Sought is a crystal among 9 films that contain arsenic whose ionisation energy lies within 0.04 eV of 5.07 eV. Calculations use PBEsol in GPAW, one candidate after another.

The mean nearest-neighbour distance of each candidate is known from earlier calculations:

```
candidate        crystal structure    film  mean nearest-neighbour distance (Å)
Al2AsP(11-20)                  R3m   7.9 Å                                 2.37
BaZnAsF(100)                P4/nmm   8.4 Å                                 2.50
AlGa2As3(010)                   Cm  12.1 Å                                 2.45
InAs(110)              zinc blende  12.9 Å                                 2.62
CdAs(010)                     Pbca   3.9 Å                                 2.56
Al4AsP3(010)                    Cm   3.9 Å                                 2.31
GaIn2SbAs2(100)               Imm2   4.3 Å                                 2.52
Mg2AsI(11-20)                  R3m  11.0 Å                                 2.59
GaAs(11-20)               wurtzite   4.0 Å                                 2.41
```

For films that contain arsenic, earlier results suggest that a larger mean nearest-neighbour distance mostly comes with a lower ionisation energy. The candidates are picked with this in mind.

1. Candidate one, BaZnAsF(100), has an ionisation energy of 3.62 eV.
2. Below the target: a smaller mean nearest-neighbour distance is needed, and Al2AsP(11-20), at 2.37 Å, gives 5.47 eV.
3. By a linear estimate from the last two results, the target lies at a mean nearest-neighbour distance near 2.40 Å. Closest among the rest is GaAs(11-20), at 2.41 Å, which gives 5.53 eV.
4. The rule of thumb fails for GaAs(11-20), whose result moved away from the target. Since mean nearest-neighbour distance does not settle it alone, the search goes on. Since the value is too high, the search moves to a larger mean nearest-neighbour distance. The choice is AlGa2As3(010) (2.45 Å), which gives 5.06 eV.

This is the crystal that was looked for, so the search ends here.